### Picking, from crystals of three elements, a crystal with a chosen elastic constant C33

Among 10 crystals of three elements, we search for one with an elastic constant C33 of 58.29 GPa within 3.00 GPa, calculating each candidate separately with PBE+D3(BJ) in CP2K 2026.2.

For each candidate, the mean nearest-neighbour distance from earlier calculations is listed here.

| candidate | structure | mean nearest-neighbour distance (Å) |
|---|---|---|
| Zn2SeS | R3m | 2.3645 |
| InAlSb2 | P3m1 | 2.7150 |
| GaInSe2 | R3m | 2.5776 |
| Al2GaSb3 | I-4m2 | 2.6647 |
| AlInBi2 | P3m1 | 2.7995 |
| Ga2SbP | P-4m2 | 2.4741 |
| InAuSb2 | R3m | 2.7260 |
| LaInTe3 | P3m1 | 2.9507 |
| InAlSb2 | R3m | 2.7090 |
| K2BaS2 | P-3m1 | 3.1013 |

Since earlier results for crystals of three elements show that a larger mean nearest-neighbour distance mostly comes with a lower elastic constant C33, the mean nearest-neighbour distance serves as a guide.

For Ga2SbP, the first candidate, the result is 100.35 GPa. To bring the result down, the search picks a crystal with a larger mean nearest-neighbour distance: InAuSb2 (2.7260 Å). It gives 56.25 GPa. With this crystal the search ends after two runs.